This section searches 10 crystals of space group Amm2 for one with a mean nearest-neighbour distance of 2.803 Å within 0.030 Å. Each candidate's mean nearest-neighbour distance is calculated in turn with PET-OMat-S, using UPET 0.3.1.

The table below lists the known mean atomic mass of each candidate.

| candidate | mean atomic mass (u) |
|---|---|
| SrTiZnNi2 | 63.65 |
| ZrHf2Al3Ni3 | 78.36 |
| Ba2NbFeO6 | 51.94 |
| Al3InSb4 | 85.35 |
| AgAu2Pt3 | 181.17 |
| CuAuPt4Sn2 | 159.78 |
| Na2LiS3 | 24.85 |
| BaSrPb2 | 159.84 |
| VPb2SbO6 | 68.31 |
| Mg2CrSeO8 | 25.63 |

In earlier work on crystals of space group Amm2, those with a higher mean atomic mass were mostly found to have a larger mean nearest-neighbour distance. Candidates are picked with this in mind. A first calculation, for Ba2NbFeO6, returns 2.157 Å. With the value below the target, a candidate with a higher mean atomic mass is needed, and CuAuPt4Sn2 (159.78 u) gives 2.780 Å. This is the crystal that was sought, and the search ends here.